The question here was which of the 11 crystals that contain sulfur reaches a maximum zone-centre phonon frequency without LO shift of 302.0 cm⁻¹ to within 4.0 cm⁻¹. I used PET-MAD-S 1.6+D3(BJ) in UPET and calculated the candidates one after the other.

For each candidate, the mean nearest-neighbour distance is known from earlier calculations, as shown in the following table.

| candidate | structure | mean nearest-neighbour distance (Å) |
|---|---|---|
| Mg3Te2S | I-4m2 | 2.6276 |
| Ga2In2Se3S | P3m1 | 2.5278 |
| Al8Te3Se3S2 | Pm | 2.4415 |
| GeSnSe3S | P3m1 | 2.5931 |
| Zn7Se2S5 | I-4m2 | 2.3444 |
| K5NaS3 | P-62m | 2.9413 |
| Zr4SeS7 | P3m1 | 2.5758 |
| Hg2TeS | P3m1 | 2.6213 |
| PtSnS4 | P2/m | 2.4251 |
| Hf3TiSe4S4 | P3m1 | 2.5541 |
| Sb2Te2S | R3m | 2.8933 |

Since earlier results for crystals that contain sulfur show that a larger mean nearest-neighbour distance mostly means a lower maximum zone-centre phonon frequency without LO shift, I used the mean nearest-neighbour distance to decide where to look next. I began the search with PtSnS4 and obtained 337.9 cm⁻¹. To bring the result down, I went to Ga2In2Se3S, which has a larger mean nearest-neighbour distance (2.5278 Å). Its result was 302.8 cm⁻¹. So this is the crystal I was searching for, and I stopped at this point.